For MnSe (rock salt), what pressure gives a lattice parameter c of 9.0747 Å within 0.0200 Å? Calculations with PET-OMat-S, done in UPET 0.3.1, will tell us. The available settings are 0, 2, 4 and 6 GPa. Any answer therefore has to be one of these values.

To start, we try 0 GPa, which gives 9.3924 Å. The result so far is too high. Since pressure usually shortens the lattice parameters, the next setting should lie on the side that corrects this, so we ran 2 GPa, which gave 9.2475 Å. Drawing a straight line through the last two results, we expect the target near 4.4 GPa. We take the closest setting we can, 4 GPa, and get 9.1303 Å. That was a step the right way, yet too small. The next run is further on, at 6 GPa, and it yields 9.0257 Å. We were not able to reach the target within the tolerance. It lies between the results for 4 GPa and 6 GPa, two neighbouring settings, and no setting exists between them. The best we can report is 6 GPa, with 9.0257 Å. A linear estimate places the target of 9.0747 Å at about 5.1 GPa.